## Finding the pressure that gives Fe2Ni (I4/mmm) a chosen volume per atom

The aim is a volume per atom of 11.148 Å³ for Fe2Ni (I4/mmm), within 0.010 Å³, and the setting to vary is the pressure. Each run is a PBE calculation in VASP 6.6.1. My calculations are limited to the following settings: 0, 1.5, 3 and 4.5 GPa.

My first calculation is at 3 GPa. It gives 11.237 Å³. I have a value that is too high. Because pressure lowers the volume per atom, the next setting to try is 4.5 GPa, and it yields 11.145 Å³. That meets the target 11.148 Å³ within the tolerance, and I stop. An interpolation between the runs puts the exact value of 11.148 Å³ at about 4.45 GPa.